Selection from films with (110) faces that contain phosphorus on the basis of electron affinity

The aim was to find which of 12 films with (110) faces that contain phosphorus has an electron affinity of 5.12 eV to within 0.06 eV. Candidates were calculated one after another with VASP at the PBE level. The crystal structures had been relaxed beforehand with PBEsol. Values of the band gap are available from earlier calculations for all candidates and are collected in the following table.

| candidate | crystal structure | film | band gap (eV) |
|---|---|---|---|
| Mg2P2O7(110) | C2/m | 5.0 Å | 4.6 |
| GaInP2(110) | I-42d | 8.0 Å | 1.3 |
| CdGeP2(110) | I-42d | 8.1 Å | 0.9 |
| ScPO4(110) | I4_1/amd | 7.0 Å | 4.2 |
| InP(110) | zinc blende | 22.9 Å | 1.0 |
| AlP(110) | – | 10 Å, P at the surface | 1.0 |
| ZnGeP2(110) | I-42d | 5.8 Å | 0.2 |
| BP(110) | zinc blende | 6.4 Å | 0.6 |
| Al3Sb2P(110) | Cmc2_1 | 12.5 Å | 1.2 |
| In2AsP(110) | I-42d | 8.4 Å | 1.1 |
| GaP(110) | zinc blende | 17.3 Å | 1.1 |
| YInP2(110) | – | 8 Å, Y at the surface | 0.6 |

For films with (110) faces that contain phosphorus, earlier results indicate that the electron affinity is mostly smaller when the band gap is larger. This relation was applied in selecting the candidates.

For InP(110), the first candidate, the electron affinity was calculated as 4.21 eV. The result lay below the target. Accordingly, a candidate with a smaller band gap was selected, namely ZnGeP2(110) (0.2 eV), which gave 5.16 eV. This crystal is therefore the one that was sought, and the search was ended.